Question: which of 16 crystals of two elements has a band gap of 4.125 eV, within 0.400 eV? The band gap is calculated one candidate at a time with HSE03 in VASP 6.6.1. Before the calculations, each structure was relaxed using PBEsol. Candidates with their known mean atomic mass:

| candidate | mean atomic mass (u) |
|---|---|
| FeP (I4/mmm) | 43.41 |
| MgF2 (rutile) | 20.77 |
| CdO (wurtzite) | 64.20 |
| HfO2 (rutile) | 70.16 |
| ZnTe (wurtzite) | 96.49 |
| ZnSe (zinc blende) | 72.18 |
| ZnP2 (I4_122) | 42.44 |
| HfO2 (P4_2/nmc) | 70.16 |
| BeO (wurtzite) | 12.51 |
| AlSb (zinc blende) | 74.37 |
| CaF2 (fluorite) | 26.02 |
| CdSe (wurtzite) | 95.69 |
| La2O3 (P-3m1) | 65.16 |
| CdS (wurtzite) | 72.23 |
| GaIr (CsCl type) | 130.97 |
| MgS (wurtzite) | 28.18 |

Among crystals of two elements, a higher mean atomic mass has mostly gone with a smaller band gap in earlier results. The search uses this to pick candidates. AlSb is calculated first and gives 1.697 eV. Too low, so a crystal with a lower mean atomic mass is next: ZnP2 (mean atomic mass 42.44 u). It gives 1.548 eV. The rule of thumb fails for ZnP2: its result moved away from the target. So mean atomic mass is not the only factor. The search goes on. To bring the value up, MgF2 is chosen for its lower mean atomic mass (20.77 u). Result: 9.020 eV. Linear estimate: target near mean atomic mass 34.97 u. MgS, at 28.18 u, is closest among those left and gives 4.319 eV. This crystal is the one that was looked for, and the search ends.